Which of 11 crystals that contain zirconium has a Debye temperature of 281.1 K within 20.0 K? To answer this, the Debye temperature was calculated candidate by candidate using MACE-MPA-0 in MACE 0.3.16. The table below lists the mean nearest-neighbour distance of each candidate as known from earlier calculations.

```json
[
  {"candidate": "Zr2Hf3CN4 (Immm)", "mean nearest-neighbour distance (Å)": 2.2736},
  {"candidate": "Mg2ZrSiO6 (R3)", "mean nearest-neighbour distance (Å)": 1.8988},
  {"candidate": "ScZr3 (Cu3Au type)", "mean nearest-neighbour distance (Å)": 3.1987},
  {"candidate": "ZrC (rock salt)", "mean nearest-neighbour distance (Å)": 2.3646},
  {"candidate": "ZrCrMoN3 (P3m1)", "mean nearest-neighbour distance (Å)": 2.1464},
  {"candidate": "ZrTaIr2Si2 (Pmn2_1)", "mean nearest-neighbour distance (Å)": 2.5364},
  {"candidate": "ZrHf2Nb2N5 (R-3m)", "mean nearest-neighbour distance (Å)": 2.2366},
  {"candidate": "Ba3Zr2HfO9 (P-3m1)", "mean nearest-neighbour distance (Å)": 2.2870},
  {"candidate": "ZrIr3 (Cu3Au type)", "mean nearest-neighbour distance (Å)": 2.8213},
  {"candidate": "Zr2HfWS8 (C2/m)", "mean nearest-neighbour distance (Å)": 2.4947},
  {"candidate": "ZrHfTiNbO8 (Pmmm)", "mean nearest-neighbour distance (Å)": 2.0507}
]
```

For crystals that contain zirconium, earlier results indicate that the Debye temperature tends to be lower when the mean nearest-neighbour distance is larger. This was used to select the next candidate.

The search starts with ZrHf2Nb2N5, which gives 488.2 K. Since the value exceeds the target, ZrIr3 was taken next because of its larger mean nearest-neighbour distance of 2.8213 Å. The result is 403.0 K. The result is too high. The next candidate, ScZr3, has a larger mean nearest-neighbour distance (3.1987 Å) and gives 275.8 K. This crystal meets the criterion, and the search stops here.